Strain along [1-100] under uniaxial stress as a means of setting the volume per atom of Cs4MnAs2Cl12 (R-3m)

Using UPET 0.3.1 with PET-OMat-S+D3(BJ), we determine the strain along [1-100] under uniaxial stress at which the volume per atom of Cs4MnAs2Cl12 (R-3m) comes to 29.608 Å³, allowing a tolerance of 0.020 Å³. Runs are limited to -1.5, -0.75, 0, +0.75 and +1.5 %, and no intermediate settings are available.

Starting at 0 %, we obtain 29.362 Å³.

So far the value is too low. It is known that stretching a crystal usually gives it more volume. The search therefore moves to +0.75 %, which gives 29.483 Å³.

A linear estimate from the last two results places the target near +1.52 %. We therefore run at +1.5 %, the closest available setting, and obtain 29.605 Å³.

This agrees with the target of 29.608 Å³ within the tolerance, and the search ends after three runs.

The following table collects all of these runs in the sequence in which they were performed.

| strain (%) | volume per atom (Å³) |
|---|---|
| 0 | 29.362 |
| 0.75 | 29.483 |
| 1.5 | 29.605 |